**Tuning the density of Nb4CN3 (Imm2) by strain along [010] under uniaxial stress**

The aim is the strain along [010] under uniaxial stress at which Nb4CN3 (Imm2) has a density of 7.81 g/cm³, within 0.01 g/cm³. Runs with MACE-MPA-0 in MACE are used to find it. Runs are available only at 0, +1.2, +2.4 and +3.6 %.

Starting at 0 % gives a value of 7.97 g/cm³.

So far the value was too high. The next setting, +1.2 %, lies on the side indicated by the fact that stretching a crystal usually lowers its density. Its result was 7.92 g/cm³.

A linear estimate from the last two results puts the target near +3.8 %. The closest setting is +3.6 %, which gives 7.81 g/cm³.

This is within the tolerance. The search ends after three runs.